Goal: find the thickness of a film with (110) faces at which the mean nearest-neighbour distance of YAlSi (Cmcm) reaches 2.6617 Å, within 0.0030 Å. We run PET-OMat-S calculations in UPET 0.3.1. The setup allows runs at 3.7, 7.5, 11.2 and 14.9 Å and at no other settings.

Starting point 14.9 Å. Result: 2.7182 Å. The first run sits at an end of the available settings and comes out too high. That leaves settings on one side only. Next is 11.2 Å, which gives 2.7171 Å.

The value moves toward the target but does not reach it, so we go further to 7.5 Å: 2.6999 Å. We continue in the same direction, to 3.7 Å, since the last step falls short. Result: 2.6606 Å. The result falls within the tolerance, and the search ends.